Using EAM in LAMMPS 22 Jul 2025, we searched for the biaxial strain in the (001) plane giving a density of 15.503 g/cm³ for WMo (Cmmm), to within 0.040 g/cm³. Runs were possible only at -4.5, -3, -1.5 and 0 %.

The first run, at 0 %, gave 14.661 g/cm³.

The result so far was too low. It is known that stretching a crystal usually lowers its density, so −1.5 % was chosen next and gave 14.925 g/cm³.

A straight line through the last two runs reached the target at about −4.8 %. The nearest available setting was −4.5 %, which gave 15.507 g/cm³.

That result lay close enough to the target of 15.503 g/cm³, so no further runs were made.